A search among magnesium vacancies for a chosen defect formation energy

Calculations with PBE in the unnamed code were made, one candidate at a time, to find which of 10 magnesium vacancies reached a defect formation energy of 7.206 eV, within 0.300 eV. Values of the outward shift of the neighbours for all candidates came from earlier calculations and are shown below.

| candidate | crystal structure | defect | mean outward shift of neighbours (Å) |
|---|---|---|---|
| Mg2Sn2As3 | R3m | Mg vacancy (3-fold site), cell of 27 atoms | -0.018 |
| La4Mg3Zn | Im-3m | Mg vacancy, cell of 31 atoms | -0.076 |
| Mg2SiGeO6 | R3 | Mg vacancy (site 1 of 2), cell of 39 atoms | 0.090 |
| Mg2ZnHgO4 | Amm2 | Mg vacancy, cell of 31 atoms | 0.267 |
| Mg2TiO4 | spinel | Mg vacancy, cell of 27 atoms | 0.147 |
| CaMgHf2P4 | P4/mmm | Mg vacancy, cell of 31 atoms | -0.036 |
| Mg2ZrTiS6 | R3 | Mg vacancy (site 2 of 2), cell of 39 atoms | 0.066 |
| MgZn2Te3 | Pmm2 | Mg vacancy, cell of 23 atoms | -0.195 |
| Mg2SiSnN4 | I-4 | Mg vacancy (site 2 of 2), cell of 39 atoms | 0.212 |
| MgS | P3m1 | Mg vacancy (site 3 of 8), cell of 63 atoms | 0.218 |

In selecting candidates, I relied on the trend found earlier for magnesium vacancies: those with a larger outward shift of the neighbours mostly showed a higher defect formation energy.

The calculation for the Mg vacancy in Mg2ZrTiS6, the first candidate, gave 4.726 eV. Since the result was too low, the next candidate was chosen with a larger outward shift of the neighbours. This was the Mg vacancy in Mg2SiSnN4 (0.212 Å), which gave 5.814 eV. The value fell short of the target, and the Mg vacancy in Mg2ZnHgO4, whose outward shift of the neighbours of 0.267 Å was larger, was calculated next. It gave 7.375 eV. It was thus the crystal the search had aimed at, and no further candidates were examined.